Target mean nearest-neighbour distance of Al3As2P (Cm): scan over share of As replaced by Sb

At which share of As replaced by Sb does the mean nearest-neighbour distance of Al3As2P (Cm) come to 2.43 Å, within 0.01 Å? Runs with PBE in CP2K 2026.2 were made to find out. Runs were possible only at the following settings: 0, 25, 50, 75 and 100 %.

The search began at 50 %, which gave 2.46 Å. The result exceeded the target, but a single run gave no direction. A second run at 0 % gave 2.43 Å. The value lay within the tolerance, which ended the search.